This section determines the biaxial strain in the (0001) plane at which NbWO4 (P-6m2) attains a volume per atom of 12.08 Å³, with a tolerance of 0.01 Å³. All runs use PBE+D3(BJ) in the unnamed code. Calculations can be run only at the settings 0, +0.5, +1 and +1.5 %.

At 0 %, the calculation yields 11.90 Å³. At this stage the value is too low. Because stretching a crystal usually gives it more volume, the search moves to +0.5 %. The result is 11.99 Å³. A straight line through the last two runs reaches the target at about +1.00 %. The nearest available setting is +1 %, and it gives 12.08 Å³. The result falls within the tolerance around the target. The search is complete after three runs.